# Finding a crystal with a chosen Fermi velocity among crystals that contain titanium

Which of these 10 crystals that contain titanium has a Fermi velocity of 2.52 ×10⁵ m/s, within 0.09 ×10⁵ m/s? We calculate the Fermi velocity for one candidate at a time, using PBE in SIESTA 5.4.2. Before these calculations, the crystal structures had been relaxed with a different method, r2SCAN. For every candidate, the mean atomic mass is known in advance:

```
candidate  structure  mean atomic mass (u)
TiAl2         I4/mmm                    34
TiTaRu2       P4/mmm                   108
TiMoC2          R-3m                    42
TiCuRhW         P4mm                   100
TiTaRu2        P-6m2                   108
TiIn2         I4/mmm                    93
TiCuIrW         P4mm                   122
Ti2CuAg         P3m1                    67
TiCuPtW         P4mm                   123
TiCuRuW         P4mm                    99
```

Earlier results tell us something useful about crystals that contain titanium: when the mean atomic mass is higher, the Fermi velocity is mostly lower. This guides which candidate we pick.

Our first candidate, TiAl2, gives 4.49 ×10⁵ m/s.

Too high. So we look for a higher mean atomic mass and choose TiIn2, at 93 u. Its result is 3.56 ×10⁵ m/s.

We are above the target, which points to a higher mean atomic mass. The next candidate is TiCuPtW, with a mean atomic mass of 123 u, and it gives 2.14 ×10⁵ m/s.

We are below the target, which points to a lower mean atomic mass. The next candidate is TiTaRu2 (P4/mmm), with a mean atomic mass of 108 u, and it gives 3.05 ×10⁵ m/s.

Following a straight line through the two latest results, we want a mean atomic mass near 117 u. TiCuIrW, with 122 u, is the closest one left. It gives 2.52 ×10⁵ m/s.

So this is the crystal we were looking for, and the search stops here after five runs.